### Search over pressure for a chosen lattice parameter b in AlB3As2N2 (Pmm2)

The lattice parameter b of AlB3As2N2 (Pmm2) is to be brought to 5.60 Å (tolerance 0.03 Å) by varying the pressure. Each run uses LDA in GPAW. The calculations can be done at 0, 2, 4 and 6 GPa and at no other settings.

First run at 0 GPa: 6.09 Å. So far the value is too high. The next run uses 4 GPa, chosen because pressure usually shortens the lattice parameters. It gives 5.72 Å. Straight-line estimate: 5.3 GPa. Next run at the nearest available setting, 6 GPa. Result 5.59 Å. The target was 5.60 Å, and this result is within tolerance. Done.